For Si5C3 (P-43m), the share of Si replaced by Ge is sought that brings the volume per atom to 13.865 Å³, within 0.100 Å³, using SCAN calculations in VASP 6.6.1. No setting other than 0, 40, 60, 80 and 100 % can be run.

A first calculation at 40 % returns 13.348 Å³. The value lies below the target. With one point the direction is unknown, so a second run follows at 0 %, giving 12.481 Å³.

By a linear estimate the target lies at about 64 %. The run at 60 %, the nearest setting, gives 13.814 Å³. The result lies close enough to 13.865 Å³, within the tolerance, and the search is complete.

The complete list of runs, in the sequence they were carried out, is given here.

```
share replaced (%)	volume per atom (Å³)
40	13.348
0	12.481
60	13.814
```